Our aim was to locate the share of S replaced by Se at which ZrS2 (CdI2 type) has a mean nearest-neighbour distance of 2.598 Å, allowing a deviation of 0.006 Å, and we did this through a series of r2SCAN+D3(BJ) calculations in the unnamed plane-wave code. The set of settings we were able to run comprises 0, 25, 50, 75 and 100 % and nothing else.

We began at 0 % and obtained 2.563 Å. After the first run, made at an extreme of the range, came out too low, the direction of the search was fixed, and the following run at 50 % produced 2.596 Å. This lies within the tolerance, so the search ended here after two runs.